At which strain along [110] under uniaxial stress does the mean nearest-neighbour distance of Ni2Cu3 (I4/mmm) reach 2.469 Å, within 0.001 Å? Calculations with PBEsol in VASP can answer this. Runs were possible at a fixed set of settings only. These were 0, +1, +2 and +3 %.

A first calculation at 0 % gives 2.478 Å. A value that is too high at an end of the range leaves just one direction to go. So the search moves to +1 %. This run gives 2.469 Å. That is within the tolerance, and the search ends.